This example shows how to search for the number of layers that brings the electron affinity of HfS2 (CdI2 type) to 5.179 eV, within 0.006 eV. Each run is a PBE+D3(BJ) calculation in VASP. Runs are possible at 1, 2, 3 and 5 layers, and at no other settings in between or beyond these.

Our first calculation is at 5 layers. The result is 5.233 eV. Our first run sat at one end of the range of settings, and the value it gave was too high. The only way forward is towards the other end, so we try 3 layers next and obtain 5.208 eV. We moved in the right direction, but not by enough. The next run is further on, at 1 layer, and gives 5.118 eV. Because the target sits between the results at 1 layer and 3 layers, we run at 2 layers next. The result is 5.179 eV. This lies within the tolerance, so the search is finished after four runs.